At which biaxial strain in the (0001) plane does the in-plane stress of AlIn2N3 (P3m1) reach 4.78 GPa, within 0.50 GPa? I answered this with PBE calculations in VASP. I have -2, -1, +1 and +2 % to choose from when setting up runs, and nothing in between.

I started at +1 %, which gives 2.60 GPa. The result so far is too low. Since more stretching needs more tensile stress, I moved to +2 %, which gives 5.00 GPa. The target of 4.78 GPa is met within the tolerance, and the search stops. Interpolated between runs, 4.78 GPa falls at roughly +1.91 %.